**Mean nearest-neighbour distance of W4Se7S (P3m1) versus strain along [11-20] under uniaxial stress: search for a target value**

We search for the strain along [11-20] under uniaxial stress that brings the mean nearest-neighbour distance of W4Se7S (P3m1) to 2.502 Å, within 0.001 Å, using PBE+D3(BJ) calculations in VASP 6.6.1. The available settings are limited to -3, -2, -1 and 0 %.

The run at -2 % comes first and gives 2.506 Å. The result so far is too high. The search continues on the side indicated by the fact that stretching a crystal usually moves its atoms apart, with -3 % giving 2.501 Å. This satisfies the target within tolerance, and the search ends.